At which pressure does the density of Sn (I4_1/amd) reach 7.596 g/cm³, within 0.020 g/cm³? This is determined by calculations with LDA+SOC in VASP. No settings other than 0, 1, 2 and 3 GPa were considered in the calculations.

The search is started at 0 GPa, where 7.469 g/cm³ is obtained. The next run used 2 GPa, which gave 7.703 g/cm³. This setting was chosen on the side indicated by physics, since pressure raises the density and the preceding value was too low. A straight line through the last two runs reaches the target at about 1.1 GPa. The nearest available setting is 1 GPa, which gives 7.590 g/cm³. The deviation from the target is within the tolerance. The search was therefore closed.

The following table lists every run described above, in the order of execution.

| pressure (GPa) | density (g/cm³) |
|---|---|
| 0 | 7.469 |
| 2 | 7.703 |
| 1 | 7.590 |